### Adjustment of biaxial strain in the (0001) plane to reach a prescribed band gap for MoS2 (R3m)

The biaxial strain in the (0001) plane at which the band gap of MoS2 (R3m) reaches 0.62 eV within 0.01 eV is sought. It is determined by LDA calculations with FLEUR. Prior to these calculations, the structures had been relaxed with PBE+D3(BJ). Calculations can be carried out only at 0, +0.75, +1.5 and +2.25 %.

Starting at +0.75 %, the result is 0.67 eV. Too high. A second run at +1.5 % is needed to establish the direction and gives 0.62 eV. Since the target is reached within the tolerance, the search is complete.